The question was which of these 11 point defects in crystals that contain barium reaches a change in volume per atom of 5.10 %, give or take 0.30 %. I worked through them one by one with PBEsol in CP2K. Earlier calculations give the distance to the site's neighbours for each candidate, as follows:

| candidate | crystal structure | defect | mean distance to neighbours (Å) |
|---|---|---|---|
| BaB6 | Pm-3m | Sr-doped, cell of 56 atoms | 3.12 |
| Ba2SiO4 | Pnma | Sn-doped, cell of 28 atoms | 1.96 |
| BaI2 | P-62m | S-doped, cell of 27 atoms | 3.18 |
| BaZrS3 | Pnma | 8.33% Cl | 2.65 |
| BaS | I4/mmm | 25% Sb, +1% biaxial strain in the (001) plane | 3.31 |
| BaFe2As2 | I4/mmm | Ca-doped, cell of 25 atoms | 3.63 |
| Ba2NaLiH6 | Fm-3m | Pb-doped, cell of 40 atoms | 2.27 |
| BaRh2As2 | I4/mmm | 10% Pt | 2.54 |
| Ba2ZrHfO6 | Fm-3m | 25% V | 2.01 |
| BaHf2PbO6 | Pmm2 | 16.7% N | 2.19 |
| BaTe | CsCl type | Br-doped, cell of 32 atoms | 3.70 |

For point defects in crystals that contain barium, previous results suggest that a larger distance to the site's neighbours tends to mean a smaller change in volume per atom, and I picked candidates accordingly.

For Ca-doped BaFe2As2, my first calculation, I got -2.38 %.

That was too low. I tried Sn-doped Ba2SiO4 next, with a distance to the site's neighbours of 1.96 Å, which is smaller, and found 5.31 %.

That makes this the crystal I was after, matching 5.10 % closely enough.